For TiAlCoMo (Pmmm), the strain normal to the plane depends on the biaxial strain in the (010) plane. We look for the setting that gives -2.6 %, within 0.3 %, using PBE in CP2K. The choice is restricted. Runs are possible at -3, -1.5, +1.5 and +3 %, and not at values in between.

The first run, at +1.5 %, gives -1.3 %. Here the result is too high. Since a crystal that is stretched in a plane usually gets thinner across it, we can tell where to look rather than guess. The next run uses +3 %, and it yields -2.7 %. That value is near enough to the target, so we stop after two runs. Between the runs, an interpolation places exactly -2.6 % at about +2.89 %.